This search covers 14 films that contain tantalum. The goal is a density of states near the Fermi level of 1.06 states/eV per atom, within 0.02 states/eV per atom. Candidates are calculated one at a time with PBEsol in the unnamed code.

For each candidate, the mean nearest-neighbour distance is already known from previous calculations. The table collects them.

| candidate | crystal structure | film | mean nearest-neighbour distance (Å) |
|---|---|---|---|
| TiTaAl2Ag4(110) | – | 8 Å, Ta at the surface | 2.6681 |
| TaWMo3(010) | Cm | 6.7 Å | 2.6656 |
| Ta10CoRuW8(110) | – | 9 Å, Co at the surface | 2.6699 |
| TaNb4Mo5(110) | P4/mmm | 4.5 Å | 2.6202 |
| TaVC2(110) | P4/mmm | 10.8 Å | 2.0842 |
| TaMoO4(100) | Cmmm | 13.9 Å | 1.9641 |
| TaNbW(001) | – | 10 Å, Ta at the surface | 2.7192 |
| TaMoCN(11-20) | P-6m2 | 7.2 Å | 2.0549 |
| Hf4Ta6C5(11-20) | – | 8 Å, Hf at the surface | 2.1366 |
| Ta2AsP(11-20) | P-6m2 | 5.0 Å | 2.5261 |
| TaMoN(101) | P4/nmm | 5.7 Å | 2.0906 |
| Ta5CoMo4(110) | P4/mmm | 6.8 Å | 2.6618 |
| TiTa2Si2(100) | P4/mbm | 6.6 Å | 2.5113 |
| Hf2TaSi2(100) | P4/mbm | 13.6 Å | 2.5636 |

For films that contain tantalum, earlier results link two properties. A larger mean nearest-neighbour distance mostly comes with a higher density of states near the Fermi level. We pick candidates with this in mind. TaMoCN(11-20) is calculated first. Its density of states near the Fermi level is 0.36 states/eV per atom. We are below the target. Next is TaNbW(001), with a larger mean nearest-neighbour distance of 2.7192 Å. Its result is 1.07 states/eV per atom. This crystal meets the tolerance. The search ends after two runs.